### Finding the strain along a shortest lattice vector under uniaxial stress that gives ZrSe2 (single layer) the wanted electron affinity

Question: at which strain along a shortest lattice vector under uniaxial stress does ZrSe2 (single layer) reach an electron affinity of 5.181 eV, to within 0.003 eV? The answer comes from PBEsol calculations run in Quantum ESPRESSO. We only have calculations at -2.4, -1.2, 0, +1.2 and +2.4 %, so those are the settings to choose from.

A first calculation at 0 % comes out at 5.198 eV. This is too high. A single run can't tell us which way to move, so the next run is at +2.4 %, giving 5.183 eV. That result is within the tolerance, which ends the search.